Among 15 crystals of space group R3, I searched for one whose band gap is 1.703 eV to within 0.200 eV. Each candidate was calculated separately with PBE in VASP 6.6.1.

Earlier calculations provide the volume per atom for all candidates. I list them here.

| candidate | volume per atom (Å³) |
|---|---|
| Y2AlInO6 | 12.651 |
| YAl3O6 | 9.882 |
| In6AsP5 | 26.937 |
| Ga5InN6 | 12.420 |
| MgZnCd2Sn4O12 | 12.654 |
| MgTiGeSnO6 | 12.114 |
| LaSc3O6 | 12.997 |
| Li2WSnS6 | 22.314 |
| MnFeP2O6 | 15.538 |
| Na3TaH6O7 | 10.361 |
| NaTiAgWO6 | 11.853 |
| Na3PH6O7 | 9.390 |
| LaSc2GaO6 | 12.378 |
| Sc2AlGa3In2O12 | 11.045 |
| Ca2NbAlS6 | 23.780 |

Among crystals of space group R3, earlier results indicate that a larger volume per atom usually comes with a smaller band gap. This tells me which candidate to try.

I started with MgTiGeSnO6 and obtained 1.178 eV. To bring the value up, I picked Na3TaH6O7, with a smaller volume per atom (10.361 Å³), and got 4.286 eV. A straight line through the last two results puts the target at a volume per atom of about 11.818 Å³. Of the remaining candidates, NaTiAgWO6 comes nearest (11.853 Å³), and it gave 1.734 eV. This is the crystal the search was meant to find, and no further candidates need checking.